Take GeS (rock salt). Which share of S replaced by Te gives it a volume per atom of 27.17 Å³, to within 0.40 Å³? We'll find out by running PBE in CP2K 2026.2. Runs are possible at 0, 25, 50, 75 and 100 %. That's the full list.

Start with 75 %. It comes out at 25.86 Å³. That's too low. One run doesn't tell us which way to go. So we try 100 % next. It gives 27.38 Å³. That is inside the tolerance. We end the search after two runs. For exactly 27.17 Å³, interpolation between the runs gives about 96.5 %.